The task is to find the pressure at which VB2 (P6/mmm) has a basal-plane Drude plasma energy of 6.068 eV. A deviation of 0.010 eV is allowed. Each run uses PBEsol in the unnamed plane-wave code. The calculations can be done only at 0, 5, 10 and 15 GPa.

At 0 GPa, the first run gives 5.876 eV. The first run used the setting at one end of the range, and its result was too low. Only settings on one side of it are left. The next run uses 5 GPa. It gives 5.974 eV.

By a straight line through the last two points, the target lies at about 9.8 GPa. We run at 10 GPa, the nearest setting. This gives 6.067 eV. This result matches 6.068 eV within the tolerance. So the search is complete.